Here is our question. At which biaxial strain in the (001) plane does the volume per atom of VPtTe4 (P2/m) reach 24.89 Å³, within 0.06 Å³? We answer it with PBEsol calculations in VASP 6.6.1. Only the following settings can be chosen for a run: -2.4, -1.2, 0, +1.2 and +2.4 %.

Our starting point is +2.4 %. There the calculation gives 25.45 Å³. The current value is too high. Here the physics helps, since stretching a crystal usually gives it more volume. The next setting is therefore +1.2 %. It gives 25.17 Å³.

From the last two runs, a linear estimate gives about 0.0 %. The nearest available setting is 0 %. It yields 24.89 Å³. This value lies within the tolerance. The search ends after three runs.

Every run we made so far appears in the table below. The runs are listed from first to last.

\begin{tabular}{lr}
\hline
strain (\%) & volume per atom (Å³) \\
\hline
2.4 & 25.45 \\
1.2 & 25.17 \\
0 & 24.89 \\
\hline
\end{tabular}